# Ionisation energy of C (diamond) as a function of thickness of a hydrogen-capped film with (111) faces

The thickness of a hydrogen-capped film with (111) faces at which the ionisation energy of C (diamond) reaches 3.71 eV, within 0.03 eV, is sought by calculations with PBEsol in Quantum ESPRESSO 7.5. Runs are restricted to 4.1, 8.2, 12.3 and 16.4 Å.

At 4.1 Å, a value of 4.11 eV is obtained in the first run.

12.3 Å was chosen next and gave 3.55 eV. It was selected because the first run, made at an extreme setting, gave a value that was too high, which leaves only the settings on one side.

The results at 4.1 Å and 12.3 Å bracket the target. A run at 8.2 Å is therefore made and yields 3.70 eV.

The result at 8.2 Å, 3.70 eV, is within the tolerance, so 8.2 Å is taken as the answer.